We searched for the biaxial strain in the (001) plane that brought the minimum direct gap of K3SiF7 (P4/mbm) to 7.19 eV, to within 0.01 eV, using r2SCAN calculations in VASP. Only a fixed set of settings was available for the simulations: -2.25, -1.5, -0.75 and 0 %.

The search began at -2.25 %, which gave 7.30 eV.

Since the first run, at one end of the settings, had landed too high, the remaining candidates all lay on one side of it. The calculation at -1.5 % followed and returned 7.25 eV.

According to a linear estimate from the last two points, the target lay at about -0.60 %. The run at -0.75 %, the nearest setting, gave 7.20 eV.

With that, the target of 7.19 eV was met, and the search stopped.

The following table gathers the runs described so far, from first to last.

```
strain (%)  minimum direct gap (eV)
-2.25                          7.30
-1.5                           7.25
-0.75                          7.20
```